I look for the share of Ge replaced by Si at which the mean nearest-neighbour distance of Pd2Ge (P-62m) comes to 2.475 Å, within 0.002 Å, using PBEsol in Quantum ESPRESSO 7.5. The available settings are 0, 33.3, 66.7 and 100 %, and I have no runs between them.

The first run, at 100 %, gives 2.456 Å. The first run uses the setting at one end of the range and gives a value that is too low. Only settings on one side remain, so 33.3 % comes next. It gives 2.481 Å. The runs at 33.3 % and 100 % lie on either side of the target, so I go to 66.7 % between them and obtain 2.476 Å. That is close enough to the target of 2.475 Å, and the search ends here.